The task: find the share of Ag replaced by K at which AgBr (rock salt) has a Debye temperature of 172.7 K, within 1.0 K. We use PBEsol in VASP 6.6.1 for each run. Keep the available settings in mind. They are 0, 25, 50, 75 and 100 %, and nothing in between.

The first try is at 50 %, and it gives 163.0 K. Too low. We do not yet know which way the setting should move. A second run at 75 % gives 167.2 K.

The value moved toward the target, but not all the way. The next setting is 100 %, further on. There we get 172.5 K. That falls within the tolerance. We are done after three runs.